Search among crystals that contain barium for a set bulk modulus

Which of these 17 crystals that contain barium has a bulk modulus of 117 GPa, within 5 GPa? We calculate the bulk modulus one candidate at a time, using SevenNet-0 in SevenNet. Earlier runs already give the formation energy for all candidates. See the table.

| candidate | formation energy (eV/atom) |
|---|---|
| Ba2TaAlO6 (Fm-3m) | -3.03 |
| Ba3TiTa2O9 (P-3m1) | -3.03 |
| K2BaGeO4 (I-4) | -2.00 |
| BaSrTiNbO6 (P4mm) | -2.98 |
| Ba3Al2SnO8 (Cm) | -2.52 |
| Ba4Zr2Hf2S11O (I4/mmm) | -1.95 |
| BaNaTa2O6 (P4/mmm) | -2.80 |
| BaSr2Ti3O9 (P-3m1) | -3.16 |
| Ba2ZnB6O12 (R-3) | -2.57 |
| Ba3Zr2O7 (I4/mmm) | -3.17 |
| Ba2ZrHfSO5 (Imma) | -3.05 |
| BaSrZrNbO6 (Pmmm) | -3.00 |
| BaTi2SnO6 (Fm-3m) | -2.67 |
| BaGa3Sn2 (P-3m1) | -0.31 |
| BaSrGe2O6 (P4/mmm) | -2.17 |
| BaSrHfSnO6 (P2/m) | -2.83 |
| BaZr2PbO6 (Pmm2) | -2.86 |

The choice follows a trend seen in earlier results. For crystals that contain barium, those with a higher formation energy mostly have a lower bulk modulus.

Run 1 is BaGa3Sn2. The bulk modulus comes out at 32 GPa.

Too low, so we look for a lower formation energy. Ba4Zr2Hf2S11O has -1.95 eV/atom. It gives 75 GPa.

The result is below target. We move to a lower formation energy and pick Ba2ZnB6O12 (-2.57 eV/atom). Result: 57 GPa.

The run on Ba2ZnB6O12 did not follow the formation energy trend. The result moved away from the target. The search goes on. Since the value falls short of the target, Ba3Zr2O7 follows, with a lower formation energy (-3.17 eV/atom) and a result of 116 GPa.

This crystal fits the target 117 GPa. The search ends here, after four runs.